The question here is which of 10 crystals of space group R-3 has a band gap of 2.4 eV, within 0.2 eV. The band gap is calculated for one candidate at a time with r2SCAN in GPAW.

Each candidate's mean atomic mass is already known and serves as a guide. The values are listed below.

<table>
<tr><th>candidate</th><th>mean atomic mass (u)</th></tr>
<tr><td>AlIn3O6</td><td>46.7</td></tr>
<tr><td>LiAsF6</td><td>24.5</td></tr>
<tr><td>LiSbF6</td><td>30.3</td></tr>
<tr><td>LiPF6</td><td>19.0</td></tr>
<tr><td>BaSnB2O6</td><td>37.4</td></tr>
<tr><td>CaSnB2O6</td><td>27.6</td></tr>
<tr><td>LuSbO3</td><td>68.9</td></tr>
<tr><td>Ba2LaRuO6</td><td>61.1</td></tr>
<tr><td>ZnSiCl6</td><td>38.3</td></tr>
<tr><td>LiBiF6</td><td>41.2</td></tr>
</table>

Earlier results for crystals of space group R-3 indicate that a higher mean atomic mass mostly goes with a smaller band gap, and the workflow uses this to choose among the candidates. The first calculation, for ZnSiCl6, yields 2.9 eV. This is too high, so the next candidate should have a higher mean atomic mass. The choice is AlIn3O6, whose mean atomic mass is 46.7 u, and it gives 2.4 eV. After two runs, AlIn3O6 gives 2.4 eV, close enough to 2.4 eV to end the search.